The task is to find, among 12 crystals that contain germanium, one with an estimated Vickers hardness of 7.7 GPa within 0.4 GPa. Candidates are calculated one after another using PBEsol in VASP.

Earlier calculations have already provided the mean nearest-neighbour distance for all the candidates, which are listed here.

```
candidate   structure  mean nearest-neighbour distance (Å)
SiGe           P6_3mc                                 2.39
Si7Ge           P-43m                                 2.36
Si9Ge             I-4                                 2.36
GeSn            P-3m1                                 2.61
Si7Ge            P3m1                                 2.36
Si3GeC2            Cc                                 1.98
GeSn5C6          P31m                                 2.09
Si3Ge2SnN8         C2                                 1.77
Si2Ge3Sn        I-4m2                                 2.45
Si4GeSn          Imm2                                 2.42
Ge3N4           I-43d                                 1.85
GeC          wurtzite                                 1.97
```

Earlier results for crystals that contain germanium show that those with a larger mean nearest-neighbour distance mostly have a lower estimated Vickers hardness, and we use this to guide the choice.

The search begins with GeSn5C6, for which the result is 14.7 GPa. To bring the value down, we pick a crystal with a larger mean nearest-neighbour distance: Si2Ge3Sn, at 2.45 Å. This gives 7.0 GPa. A linear estimate from the last two results suggests a mean nearest-neighbour distance of about 2.42 Å. Among those left, Si4GeSn is nearest, with 2.42 Å. Its result is 7.5 GPa. That matches the target of 7.7 GPa within the tolerance, and the search is complete after three runs.